The aim is to find the biaxial strain in the (001) plane at which the mean nearest-neighbour distance of BaNi2P2 (I4/mmm) reaches 2.467 Å, within 0.002 Å. This is determined by calculations with PBE in VASP 6.6.1. No settings other than -2, -1, 0, +1 and +2 % are accessible to calculation.

A first calculation at 0 % gives a value of 2.480 Å. At this stage the result was too high. It is known that stretching a crystal usually moves its atoms apart. Accordingly, the search moved to −1 %, where the calculated value was 2.472 Å. A linear estimate from the last two runs places the target near −1.6 %. The closest available setting is −2 %, which gives 2.466 Å. With 2.466 Å at −2 %, the target is met after three runs.